Among 12 crystals of space group P-3m1, one with a volume per atom of 27.04 Å³, within 0.60 Å³, is to be found. Candidates are calculated one at a time with PBE in VASP. Known in advance for all candidates is the mean atomic mass, given in the following table.

<table>
<tr><th>candidate</th><th>mean atomic mass (u)</th></tr>
<tr><td>Na2Te2H</td><td>60.44</td></tr>
<tr><td>Zn2CdSeS2</td><td>64.38</td></tr>
<tr><td>V2F3</td><td>31.78</td></tr>
<tr><td>MnFe2N2</td><td>38.93</td></tr>
<tr><td>Pb3Te2Se</td><td>159.30</td></tr>
<tr><td>Fe2Pt</td><td>102.26</td></tr>
<tr><td>Nd2GeB</td><td>92.98</td></tr>
<tr><td>Pb3F2</td><td>131.92</td></tr>
<tr><td>Sc3SbP2</td><td>53.10</td></tr>
<tr><td>Mg5CdS6</td><td>35.52</td></tr>
<tr><td>TiHg3Sb2</td><td>148.86</td></tr>
<tr><td>Ta2PbO3</td><td>102.85</td></tr>
</table>

Earlier results for crystals of space group P-3m1 show that those with a higher mean atomic mass mostly have a larger volume per atom. This was used to guide the choice. For Pb3F2, taken first, the volume per atom is 24.75 Å³. The value lies below the target. A higher mean atomic mass is therefore sought, and TiHg3Sb2, at 148.86 u, gives 27.08 Å³. This crystal matches the target, so the search is stopped. Total: two runs.